Target: an ionisation energy of 5.9 eV, within 0.2 eV. Candidates: 13 films with (001) faces. Method: PBE in Quantum ESPRESSO 7.5, one candidate per run.

The mean nearest-neighbour distance of every candidate is known from earlier calculations:

| candidate | crystal structure | film | mean nearest-neighbour distance (Å) |
|---|---|---|---|
| LiInO2(001) | I4_1/amd | 7.1 Å | 2.18 |
| WSBr(001) | F-43m | 15.1 Å | 2.49 |
| BaSrS2(001) | – | 12 Å, Ba at the surface | 3.03 |
| SrMoO4(001) | I4_1/a | 12.2 Å | 1.92 |
| YVO4(001) | I4_1/a | 8.5 Å | 1.83 |
| ScAlO3(001) | C2/m | 19.2 Å | 1.93 |
| PbTe(001) | rock salt | 6.6 Å | 3.03 |
| ScN(001) | – | 14 Å, Sc at the surface | 2.21 |
| ZrO2(001) | I4_1/amd | 8.1 Å | 2.08 |
| YN(001) | rock salt | 4.9 Å | 2.27 |
| SnO2(001) | rutile | 8.1 Å | 2.03 |
| LuN(001) | rock salt | 7.1 Å | 2.30 |
| Si5S2O8(001) | – | 9 Å, S at the surface | 1.67 |

Within films with (001) faces, earlier results indicate that the ionisation energy is mostly lower where the mean nearest-neighbour distance is larger. This guides which candidate comes next.

The search starts with WSBr(001), which gives 4.6 eV. Below the target. Next is LiInO2(001), whose mean nearest-neighbour distance is smaller at 2.18 Å, giving 5.3 eV. By a linear estimate from the last two results, the target lies near a mean nearest-neighbour distance of 1.91 Å. The closest candidate left is SrMoO4(001) (1.92 Å), which yields 7.2 eV. Linear estimate: a mean nearest-neighbour distance of about 2.10 Å. Nearest remaining candidate: ZrO2(001), at 2.08 Å, giving 5.9 eV. This crystal fits the target, and no further candidates are needed.